Searching crystals that contain iodine for a given density

Among 12 crystals that contain iodine, we look for one with a density of 5.268 g/cm³, within 0.200 g/cm³, calculating each candidate separately with PBE+D3(BJ) in VASP. Already available for all candidates is the mean atomic mass, shown in the table.

<table>
<tr><th>candidate</th><th>mean atomic mass (u)</th></tr>
<tr><td>BiSbI6 (R-3)</td><td>136.52</td></tr>
<tr><td>PbI2 (CdI2 type)</td><td>153.67</td></tr>
<tr><td>CaPbPI (Pmm2)</td><td>101.29</td></tr>
<tr><td>SnBi2P2I2 (R3m)</td><td>121.77</td></tr>
<tr><td>W4As3Te2I3 (Pm)</td><td>133.00</td></tr>
<tr><td>Mg2PI (R3m)</td><td>51.62</td></tr>
<tr><td>Sb2IBrO2 (P4mm)</td><td>80.39</td></tr>
<tr><td>Ti2IBr2Cl3 (Pm)</td><td>61.10</td></tr>
<tr><td>Bi4AsTe4I (C2/m)</td><td>154.81</td></tr>
<tr><td>YI3 (P-31m)</td><td>117.40</td></tr>
<tr><td>AgI (P4/nmm)</td><td>117.39</td></tr>
<tr><td>ScAgI4 (P2/m)</td><td>110.07</td></tr>
</table>

The choice here is guided by earlier results for crystals that contain iodine: a higher mean atomic mass mostly comes with a higher density.

First in line is AgI, with a calculated value of 6.482 g/cm³.

Since the value is too high, we turn to ScAgI4, with a lower mean atomic mass of 110.07 u. The result is 5.370 g/cm³.

This crystal meets the target within the tolerance, which ends the search after two runs.